## Finding the strain along [100] under uniaxial stress at which Ge7Sn (Amm2) reaches a target volume per atom

The volume per atom of Ge7Sn (Amm2) should come to 25.12 Å³, within 0.02 Å³. Calculations in tblite with GFN1-xTB show at which strain along [100] under uniaxial stress this happens. Runs are possible only at -2, -1, 0, +1 and +2 %.

A run at 0 % opens the search with 25.23 Å³.

Because stretching a crystal usually gives it more volume, a value that is too high calls for a step toward -2 %. That run yields 25.02 Å³.

The last two runs, joined by a straight line, point to about -1.0 %. The next run, at -1 %, the nearest available setting, gives 25.13 Å³.

With this result inside the tolerance, the search ends. It takes three runs in all.